PET-OMAD-S calculations in UPET are used to find the strain along [001] under uniaxial stress at which the volume per atom of Ba2TaBiO6 (I4/m) equals 15.520 Å³ to within 0.020 Å³. Runs are available at -1.2, 0, +1.2 and +2.4 % and at no other settings.

At 0 %, the starting point, the calculation yields 15.554 Å³. The value obtained so far is too high. Since stretching a crystal usually gives it more volume, the next run uses −1.2 %, which gives 15.477 Å³. The search ends without a match. The target of 15.520 Å³ falls between the results of −1.2 % and 0 %, which are adjacent among the available settings, yet neither comes within the tolerance. Of the two, 0 % is closer, at 15.554 Å³, and linear interpolation puts the target near −0.5 %.